The density of Mg2ZnCdO4 (P4/mmm) should come to 5.68 g/cm³ (tolerance 0.01 g/cm³). The biaxial strain in the (110) plane is varied, and each setting is calculated with PBEsol in GPAW. Calculations are limited to -2, -1, 0, +1 and +2 %.

Run 1, at -2 %, yields 5.82 g/cm³. So far the value is too high. Known from physics: stretching a crystal usually lowers its density. Next run uses -1 % and gives 5.75 g/cm³. On a linear estimate the target lies at about 0.0 %. The closest setting that can be run is 0 %: 5.68 g/cm³. Target reached, and the search ends after three runs.